We screen 11 crystals that contain germanium for an effective hole mass of 1.21 mₑ, with a tolerance of 0.04 mₑ. Each calculation uses GLLB-SC in GPAW and treats a single candidate. All structures had been relaxed with rev-vdW-DF2 before these calculations.

The table gives the band gap of the candidates, taken from earlier calculations.

| candidate | band gap (eV) |
|---|---|
| Ge7SnSe6S2 (Pm) | 1.19 |
| Ge4Se3S (P2_1) | 1.42 |
| GeBi2Sb2Se7 (P-3m1) | 0.43 |
| GeBi3SbTe7 (P3m1) | 0.71 |
| Ge8Se7S (Pm) | 1.32 |
| GeO (Cmc2_1) | 3.22 |
| CdGeO2 (Pnma) | 2.91 |
| Ge4Sn4Te2Se5S (Pm) | 0.93 |
| Ge2SbAsSe5 (P3m1) | 0.42 |
| Ge2SeS (Cc) | 1.63 |
| Sc2Ge2Se5 (P-3m1) | 1.32 |

The choice of candidates follows a trend in earlier results for crystals that contain germanium. There, a larger band gap mostly comes with a larger effective hole mass.

Our first candidate, Ge2SbAsSe5, yields 0.18 mₑ.

This falls short of the target. The next candidate has a larger band gap. We choose GeO, with 3.22 eV, which yields 1.19 mₑ.

This crystal is therefore the one sought, and the search ends.